Selection from crystals that contain titanium on the basis of longitudinal speed of sound

A crystal with a longitudinal speed of sound of 6.414 km/s, within 0.200 km/s, was searched for among 11 crystals that contain titanium. To this end, the longitudinal speed of sound was computed with VASP, using PBEsol, for one candidate at a time. Earlier calculations provide the volume per atom for every candidate. These values are given below.

| candidate | volume per atom (Å³) |
|---|---|
| TiAg (P4/nmm) | 16.577 |
| TiPd3 (Cu3Au type) | 14.444 |
| CaTiO3 (R-3) | 11.984 |
| TiNbN2 (P4/mmm) | 9.950 |
| TiPd (P4/mmm) | 14.925 |
| ZrTi3C4 (Pm-3m) | 10.692 |
| TiTaC2 (R-3m) | 10.473 |
| TiTaNb2 (Heusler) | 17.228 |
| TiB (Pnma) | 10.402 |
| ZrTi2N (Cmmm) | 14.726 |
| Hf2TiC3 (Immm) | 11.499 |

Among crystals that contain titanium, a larger volume per atom has been found in earlier results to go mostly with a lower longitudinal speed of sound, and the selection was guided accordingly. A value of 7.844 km/s was obtained for the first candidate, CaTiO3. The value being above the target, the next candidate was ZrTi2N, which has a larger volume per atom (14.726 Å³). It gave 6.912 km/s. A straight line through the last two results put the target at a volume per atom of about 16.191 Å³. Of the candidates left, TiAg came nearest, at 16.577 Å³, and gave 4.884 km/s. Fitting a straight line to the last two results pointed to a volume per atom of about 15.181 Å³. Next was TiPd, with 14.925 Å³, the nearest available. Result: 5.553 km/s. The search did not yield the wanted crystal. According to the rule followed and the results collected, its volume per atom should lie between 14.726 Å³ and 14.925 Å³. No candidate that remains untried has a volume per atom in this interval. The closest result was obtained for ZrTi2N, for which 6.912 km/s was computed.